This section asks which share of P replaced by As gives AlP (zinc blende) a mean nearest-neighbour distance of 2.446 Å, within 0.005 Å. Each run is a PBE calculation in SIESTA. Runs are only possible at the following settings: 0, 25, 50, 75 and 100 %.

At 25 %, the starting point, the result is 2.413 Å.

Since the result is too low and the direction is not yet known, a second run at 50 % is needed. It yields 2.431 Å.

A linear estimate from the last two results puts the target near 71 %. We therefore run at 75 %, the closest available setting, and obtain 2.448 Å.

The result falls within the tolerance, which completes the search in three runs.